Here is how I looked for the share of Y replaced by Bi that brings the mean nearest-neighbour distance of YCuO2 (R-3m) to 1.929 Å, within 0.001 Å. All runs used PBEsol in GPAW. For the setting itself, the options are limited to 0, 33.3, 66.7 and 100 %.

I started at 66.7 %, which gave 1.947 Å.

Too high, but with only one run I couldn't tell which way to move. A second run at 0 % gave 1.929 Å.

That meets the target: at 0 %, the value is 1.929 Å. It took two runs.